# Finding the biaxial strain in the (0001) plane at which ZrPt3Te3Se5 (P3m1) has the desired mean nearest-neighbour distance

The task is to find the biaxial strain in the (0001) plane that gives ZrPt3Te3Se5 (P3m1) a mean nearest-neighbour distance of 2.623 Å within 0.001 Å. Each run is a PBE+D3(BJ) calculation in VASP. Only -1, 0, +1 and +2 % are available as settings for the runs.

Starting at 0 %, the result is 2.630 Å. So far the value is too high. The next setting follows from the fact that stretching a crystal usually moves its atoms apart, which points to -1 %. Its result is 2.622 Å. With this result inside the tolerance, the search is complete after two runs. Between the calculated points, 2.623 Å would be hit at about -0.87 %.